This entry seeks, among 11 crystals of space group P-3m1, one with a transverse speed of sound of 1.20 km/s, within 0.10 km/s. The transverse speed of sound is calculated for one candidate at a time with MACE-MPA-0 in MACE 0.3.16.

The table lists the mean nearest-neighbour distance for each candidate, known from earlier calculations.

```
candidate,mean nearest-neighbour distance (Å)
LuScGa2O6,2.0015
Re2WO9,1.8956
Ba2Sr7,4.1601
Ta2NbC3,2.2327
Li6NCl3,2.2709
Hf2TaC2N,2.2619
CaMg2Ni3H9,1.8347
PdPtTe2,2.8288
Cd6SeS5,2.7659
Hf3Nb2SiN6,2.1684
AlGa3Au4O8,2.0381
```

Within crystals of space group P-3m1, earlier results link a larger mean nearest-neighbour distance to a lower transverse speed of sound in most cases, which guides the choice of candidates.

1. AlGa3Au4O8 comes first. Its transverse speed of sound is 2.35 km/s.
2. With the result too high, Cd6SeS5 is chosen for its larger mean nearest-neighbour distance of 2.7659 Å. It returns 2.23 km/s.
3. Too high a value calls for a larger mean nearest-neighbour distance. The candidate PdPtTe2, with 2.8288 Å, is calculated next and gives 1.33 km/s.
4. Since the result exceeds the target, Ba2Sr7 follows, its mean nearest-neighbour distance being larger at 4.1601 Å. The result is 1.20 km/s.

That value meets the target of 1.20 km/s, so this crystal is the one looked for.